At what pressure does the lattice parameter c of AlGa2InO6 (R3) come to 13.53 Å, within 0.01 Å? This is settled by calculations with PET-MAD-S 1.6 in UPET. No settings other than 0, 2, 4 and 6 GPa were accessible to the calculations.

The initial run at 0 GPa yields 13.58 Å.

The value so far is too high. Since pressure usually shortens the lattice parameters, the next setting is 2 GPa, which gives 13.53 Å. With this value inside the tolerance, no further runs are needed.